## Screening crystals of space group I-42d for a target band gap

The aim is to find, among 15 crystals of space group I-42d, a crystal whose band gap is within 0.10 eV of 1.65 eV. Each candidate is calculated in turn with LDA in CP2K 2026.2. The table lists the mean nearest-neighbour distance of each candidate from previous calculations.

| candidate | mean nearest-neighbour distance (Å) |
|---|---|
| SnS2 | 2.3880 |
| CdSnAs2 | 2.5986 |
| AgPN2 | 1.8106 |
| MgCN2 | 1.4255 |
| InAgSe2 | 2.5849 |
| CaSiAs2 | 2.4689 |
| CuBS2 | 2.0025 |
| Si2GeN4 | 1.7456 |
| Al2AsP | 2.3761 |
| CdSiP2 | 2.3104 |
| CdSnSb2 | 2.7788 |
| In2BiAs | 2.6917 |
| SiGeN2 | 1.8871 |
| CdSnP2 | 2.5013 |
| In2SbAs | 2.6702 |

Among crystals of space group I-42d, a larger mean nearest-neighbour distance has mostly gone with a smaller band gap in earlier results. The choice is guided by this.

For the first candidate, AgPN2, the band gap is 2.13 eV. A larger mean nearest-neighbour distance should lower the result, so CuBS2 (2.0025 Å) is calculated next, giving 1.65 eV. It is thus the crystal sought, identified after two runs.